Steering the shortest interatomic distance of CsSnI3 (cubic perovskite) with the biaxial strain in the plane normal to [111]

At what biaxial strain in the plane normal to [111] does the shortest interatomic distance of CsSnI3 (cubic perovskite) reach 3.048 Å, within 0.001 Å? Calculations with PBEsol in the unnamed plane-wave code answer the question. Runs were possible at a fixed set of values, namely -2.5, -2, -1.5 and 0 %.

The search begins at 0 %, which gives 3.065 Å. A known effect guides the next step: stretching a crystal usually moves its atoms apart. The value so far is too high. So the search moves to -1.5 %. That run gives 3.054 Å.

The last two runs define a straight line. It hits the target at roughly -2.32 %. At -2.5 %, the nearest setting, the value is 3.048 Å. This meets the target closely enough, and the search ends.